## Looking through crystals that contain germanium for a given band gap

I want to find which of 15 crystals that contain germanium has a band gap of 1.80 eV, within 0.20 eV. I calculate the band gap one candidate at a time with mBJ in VASP. The crystal structures were relaxed beforehand with PBEsol, not with the method used here.

I already have the mean atomic mass for all candidates, as follows.

| candidate | structure | mean atomic mass (u) |
|---|---|---|
| HfSi2GeO8 | Pm | 36 |
| SiGeO4 | C2 | 27 |
| GeSiC2 | P-4m2 | 31 |
| SiGe3O8 | C2 | 31 |
| HfGeO4 | P2/c | 53 |
| Mg3In2GeO8 | Cm | 36 |
| GeSnO4 | Pmn2_1 | 43 |
| ZrGeO4 | P2/c | 38 |
| SiGe2SnO8 | Pm | 35 |
| SiGeSn2O8 | I-4 | 39 |
| LiGeNO | Pca2_1 | 27 |
| Ge5SnN8 | R-3m | 42 |
| Ge3SnS4 | Pm | 58 |
| Ge5Sn2Te7 | C2/m | 107 |
| SiGeSn4O8 | P3m1 | 50 |

In earlier results for crystals that contain germanium, the mean atomic mass and the band gap mostly move in opposite directions, with a higher mean atomic mass usually meaning a smaller band gap. This guides my choice.

The first candidate is SiGeO4, and its band gap comes out as 6.43 eV.

The result is too high. Next is Ge3SnS4, whose mean atomic mass is higher at 58 u, and it gives 0.28 eV.

Drawing a straight line through the two most recent results, the target corresponds to a mean atomic mass of roughly 50 u. Of the candidates left, SiGeSn4O8 (50 u) is nearest, and its result is 1.93 eV.

The result is close enough to 1.80 eV, which makes this the crystal I was after.